At which biaxial strain in the (010) plane does the maximum atomic spin moment of MnSnBi (Fmmm) reach 3.611 μB, within 0.006 μB? Calculations with r2SCAN in VASP answer this. The structures used here were relaxed with PBE before these calculations were made. Only the values -2.25, -1.5, -0.75 and 0 % can be sampled in the calculations.

A first run at 0 % yields 3.696 μB. Run one used the outermost setting, and the value came out too high. The remaining settings are all on one side. The search moved to -1.5 %. This run gave 3.622 μB. The step went the right way. Going further, to -2.25 %, gives 3.594 μB. We found no setting that fits. -2.25 % and -1.5 % are neighbouring settings, and their results bracket the target of 3.611 μB. Both fall outside the tolerance. -1.5 % gives the closest value, 3.622 μB. A straight line between the two results meets the target at about -1.79 %.